This entry follows a search through 15 crystals that contain lanthanum for a bulk modulus of 173.0 GPa, within 6.0 GPa. Each candidate is calculated in turn with r2SCAN, using VASP. Earlier calculations have already provided the volume per atom for all candidates. They are:

```
candidate         structure  volume per atom (Å³)
LaSc2AlN4              P2/m                  12.8
KLaZr2O6             P4/mmm                  14.1
LaMg3                 Fm-3m                  26.2
LaAu3                P4/mmm                  22.6
LaP               rock salt                  27.9
LaAlO3     cubic perovskite                  10.8
LaPb3            Cu3Au type                  30.3
LaAlHg2             Heusler                  24.4
LaAg2                P6/mmm                  24.7
LaYO3                  P3m1                  15.0
LaSnPb2              P4/mmm                  29.4
LaTlHg2             Heusler                  26.8
LaAl2           cubic Laves                  22.3
LaNbO3     cubic perovskite                  13.3
La2O3                 P-3m1                  16.4
```

In earlier results for crystals that contain lanthanum, the ones with a larger volume per atom have mostly had a lower bulk modulus. We use this to pick the next candidate.

The search begins with LaAlO3, at 213.4 GPa. Too high. We move to a larger volume per atom and try LaYO3 (15.0 Å³), which gives 132.7 GPa. From the last two results, a straight line suggests a volume per atom of roughly 12.9 Å³. We try LaSc2AlN4 (12.8 Å³), the nearest remaining, and get 170.6 GPa. That fits, so the search stops with this crystal.